This entry searches 12 crystals of three elements for a mean nearest-neighbour distance of 2.005 Å, within 0.040 Å. Each candidate is calculated in turn with RPBE in GPAW. The table below gives the known mean atomic mass of every candidate.

| candidate | structure | mean atomic mass (u) |
|---|---|---|
| In2Ge2O7 | Fd-3m | 44 |
| In2SbP | P3m1 | 96 |
| ScAuSn | half-Heusler | 120 |
| Ga2InN3 | Imm2 | 49 |
| B2SbAs | P-4m2 | 55 |
| Al2AsP | P-4m2 | 40 |
| Ru4Si3C | R3 | 63 |
| ZnCdO2 | Pmc2_1 | 52 |
| Ge2TeS | P4/mmm | 76 |
| Mn2TeO | P3m1 | 63 |
| Al3As2P | P3m1 | 44 |
| SrAuAs | P6_3/mmc | 120 |

Earlier results for crystals of three elements show that a higher mean atomic mass mostly goes with a larger mean nearest-neighbour distance. This guides the choice of candidates.

The first run is for ScAuSn. Its mean nearest-neighbour distance is 2.841 Å.

Above the target. The search turns to ZnCdO2, whose mean atomic mass is 52 u, a lower value. Its result is 2.076 Å.

This is too high. A crystal with a lower mean atomic mass is next: In2Ge2O7, with 44 u. It gives 1.990 Å.

The crystal meets the target. No further candidates are needed.